Using PBE in Quantum ESPRESSO 7.5, we calculate the mean nearest-neighbour distance of 9 crystals that contain selenium one by one until a value of 2.3993 Å, within 0.0200 Å, is found. The table below gives the known mean atomic mass for every candidate.

```
candidate	structure	mean atomic mass (u)
ZnCdHgSe3	P3m1	103
Sc2Te2Se	P-6m2	85
Mg2SeS	P-4m2	40
Sn4PbSe5	I4/mmm	108
Cd12Te2Se9S	Cm	98
ZnBeSe2	P3m1	58
Zn2SeS	R3m	60
Zn3Te2Se	P3m1	88
BaSeO4	Pnma	47
```

The choice of candidates follows a trend from earlier results for crystals that contain selenium: a higher mean atomic mass mostly comes with a larger mean nearest-neighbour distance. The first candidate is Zn3Te2Se, with a calculated mean nearest-neighbour distance of 2.5762 Å. The value is too high. We therefore turn to Zn2SeS, whose mean atomic mass is lower at 60 u, and obtain 2.3876 Å. This crystal is therefore the one sought, found after two runs.